**Adjusting the biaxial strain in the (001) plane to reach a set band gap in Sr2HfSnO6 (P4/m)**

The biaxial strain in the (001) plane at which the band gap of Sr2HfSnO6 (P4/m) attains 3.658 eV, within 0.020 eV, was located by means of LDA calculations in VASP 6.6.1. The structures were not relaxed in this step but had already been optimised with PBEsol. Runs are available at -1, 0, +1 and +2 % and at no other settings.

We began at 0 %, which yielded 3.527 eV. The value is too low, and one point alone does not indicate the direction of the trend. A second run at −1 % gave 3.654 eV. With this value inside the tolerance, the search was concluded.